Using PBE+D3(BJ) in the unnamed plane-wave code, we determine at which biaxial strain in the (0001) plane the in-plane stress of ReSnSeS3 (P3m1) comes to 1.30 GPa, within 0.30 GPa. For this question, results exist at -1.5, -0.75, +0.75 and +1.5 % only.

At +1.5 %, the starting point, the result is 2.94 GPa.

Because more stretching needs more tensile stress, a result that is too high tells us which side to search on. The next run uses +0.75 % and gives 1.49 GPa.

The value is within the tolerance, which completes the search after two runs.